Matching a prescribed band gap within a set of crystals that contain gallium

The question is which of 12 crystals that contain gallium has a band gap of 1.5 eV, within 0.1 eV. I calculate the band gap for one candidate at a time with PBE+D3(BJ) in VASP 6.6.1. Before these calculations, I had relaxed the crystal structures with PBEsol.

The mean atomic mass is already known for each candidate:

| candidate | structure | mean atomic mass (u) |
|---|---|---|
| AlGa4SbAs4 | I-4m2 | 73 |
| AlGaInAs3 | P3m1 | 73 |
| CaGa2 | R-3m | 60 |
| AlGa2In2As5 | R3m | 77 |
| GaIn2P3 | Imm2 | 65 |
| GaAlN2 | R3m | 31 |
| Ga3SbAs2 | P3m1 | 80 |
| LiGaGe | P6_3mc | 50 |
| La4AlGa3O12 | R-3 | 49 |
| LiGa2AgS4 | I-42m | 48 |
| Al3GaInAs5 | Imm2 | 64 |
| AlGa4As4P | I-4m2 | 64 |

For crystals that contain gallium, earlier results show the mean atomic mass and the band gap mostly moving in opposite directions: a higher mean atomic mass, a smaller band gap. I choose the candidates with this in mind.

The first candidate is CaGa2, which gives 0.0 eV. With the result below the target, I go to a lower mean atomic mass and calculate LiGa2AgS4 (48 u). It gives 1.5 eV. With this crystal the target is met, and I end the search after two runs.